Which of the crystals of space group P-6m2 that contain iodine has the wanted elastic constant C33?

Here the question is which of 9 crystals of space group P-6m2 that contain iodine reaches an elastic constant C33 of 52.27 GPa, within 0.70 GPa. The candidates are calculated with PBEsol in VASP, one at a time.

The following table shows the formation energy of the candidates, as found in earlier calculations.

\begin{tabular}{lr}
\hline
candidate & formation energy (eV/atom) \\
\hline
RbSr2AsI2 & -1.459 \\
Fe2AsI & 0.142 \\
CsRbMg2I3Br3 & -1.599 \\
Cs2Mg2I3Br3 & -1.629 \\
KSr2AsI2 & -1.460 \\
NaSr2AsI2 & -1.392 \\
CsSr2AsI2 & -1.467 \\
K3IBr2 & -1.738 \\
Rb2Mg2I3Br3 & -1.572 \\
\hline
\end{tabular}

In earlier results for crystals of space group P-6m2 that contain iodine, the formation energy and the elastic constant C33 have mostly risen together, so that a higher formation energy usually means a higher elastic constant C33. We follow this pattern when choosing the next candidate.

Our first choice is CsSr2AsI2, and its elastic constant C33 turns out to be 47.89 GPa.

As the value falls short of the target, a crystal with a higher formation energy is chosen next. This is NaSr2AsI2, at -1.392 eV/atom, and the result is 52.45 GPa.

This crystal therefore meets the target, and the search stops after two runs.